## Looking through crystals that contain antimony for a given band gap

Our task is to find, among 11 crystals that contain antimony, a crystal with a band gap of 0.35 eV, within 0.08 eV. Each candidate gets its own HSE06 calculation in VASP 6.6.1. The geometry comes from another method: we relax each crystal structure with PBE before computing anything else. The mean atomic mass is known for each crystal, and we list it below:

| candidate | mean atomic mass (u) |
|---|---|
| Al3In3SbAs3P2 (P31m) | 69.49 |
| SbF3 (ReO3 type) | 44.69 |
| GaIn3Sb3P (Pmm2) | 101.30 |
| AlGa3InSb5 (R3m) | 95.98 |
| LaSc2SbO6 (R32) | 44.66 |
| ZrPbSbN (P3m1) | 108.55 |
| Li2Sb2SeS3 (Pm) | 54.07 |
| BiSbS3 (C2) | 85.38 |
| GaInSb2 (R3m) | 107.02 |
| NaMgSb (P4/nmm) | 56.35 |
| CdHgSbCl (P3m1) | 117.55 |

If we look at earlier results for crystals that contain antimony, a higher mean atomic mass mostly comes with a smaller band gap. We choose the next candidate with that in mind. The first candidate is CdHgSbCl, which gives 0.00 eV. Since we're below the target, we try GaInSb2, with its lower mean atomic mass of 107.02 u. It gives 0.00 eV. That lands too low. We choose AlGa3InSb5, which has a lower mean atomic mass of 95.98 u, and get 0.33 eV. This crystal fits 0.35 eV, and the search ends here after three runs.